The question is which pressure brings the mean nearest-neighbour distance of YRh (CsCl type) to 2.941 Å, within 0.003 Å. Calculations with PBE in VASP 6.6.1 answer it. Runs are possible only at 0, 2, 4 and 8 GPa.

The first run, at 0 GPa, gives 2.972 Å. So far the result is too high. Since pressure usually brings the atoms closer together, the next setting is 4 GPa. It gave 2.939 Å. This is within the tolerance. The search ends.